Finding the biaxial strain in the (10-10) plane at which Ga7As2P5 (R3m) reaches a given mean nearest-neighbour distance

The problem is to find the biaxial strain in the (10-10) plane at which the mean nearest-neighbour distance of Ga7As2P5 (R3m) reaches 2.458 Å, within 0.002 Å. Calculations with GFN1-xTB in tblite 0.8.0 are used to answer it. The admissible settings for a run are -1.5, 0, +1.5 and +3 %. No other values can be treated.

The first run, at −1.5 %, gives 2.425 Å.
As the value found so far is too low and stretching a crystal usually moves its atoms apart, the search continues with 0 %. The result at this setting is 2.447 Å.
The change was in the right sense but too small. The next run is therefore made further on, at +1.5 %, and gives 2.458 Å.
This agrees with the target within the tolerance, and the search concludes.